Which of 10 crystals of space group P-42m has a band gap of 3.85 eV, within 0.07 eV? We calculated the band gap for one candidate at a time with LAK in VASP 6.6.1.

The volume per atom of each candidate is already known from earlier calculations:

| candidate | volume per atom (Å³) |
|---|---|
| Ga4Sb2AsP | 26.3 |
| LiTaCu2Se4 | 25.8 |
| ZrHf2TiO8 | 11.0 |
| In4SbAsP2 | 30.0 |
| Li2VCuS4 | 23.7 |
| LiTaCu2Te4 | 30.7 |
| ZrHf2MoO8 | 11.1 |
| LiVCu2S4 | 22.0 |
| LiTaCu2S4 | 23.4 |
| Ga4SbAs2P | 24.8 |

For crystals of space group P-42m, earlier results show that a larger volume per atom mostly goes with a smaller band gap. The choice of candidate follows this.

The search starts with Li2VCuS4, giving 1.54 eV.

That is too low, so next is a crystal with a smaller volume per atom: ZrHf2TiO8, at 11.0 Å³. It gives 3.89 eV.

This is the crystal sought, so the search ends here.